Screening crystals that contain molybdenum by mean nearest-neighbour distance

I look for a mean nearest-neighbour distance of 2.4415 Å, within 0.0100 Å, among 10 crystals that contain molybdenum. Each candidate is calculated separately with r2SCAN+D3(BJ)-ATM in the unnamed plane-wave code.

Each candidate with its known mean atomic mass:

\begin{tabular}{lrr}
\hline
candidate & structure & mean atomic mass (u) \\
\hline
MoS2 & R3m & 53.4 \\
Nb3Mo3C2N4 & P-3m1 & 53.9 \\
MoSeS & Pnma & 69.0 \\
W2MoSi6 & C222 & 70.2 \\
TaWMo2P4 & Pmm2 & 85.1 \\
Zr3Mo3C2N4 & P-3m1 & 53.5 \\
TaMoS4 & P-6m2 & 67.5 \\
ReMoS4 & Pm & 68.4 \\
ReMo3S8 & P-6m2 & 60.9 \\
Pd4Mo & R-3m & 104.3 \\
\hline
\end{tabular}

Earlier results for crystals that contain molybdenum show that those with a higher mean atomic mass mostly have a larger mean nearest-neighbour distance. I use this to choose candidates.

Starting with MoS2: 2.4023 Å.

That is below the target. Next is ReMo3S8, with a higher mean atomic mass of 60.9 u. Result: 2.3989 Å.

ReMo3S8 went the wrong way, contrary to the rule of thumb. The mean atomic mass does not decide everything. The search goes on. We are below the target. The next crystal, TaMoS4, has a higher mean atomic mass (67.5 u) and gives 2.4351 Å.

So this is the one, and I stop here.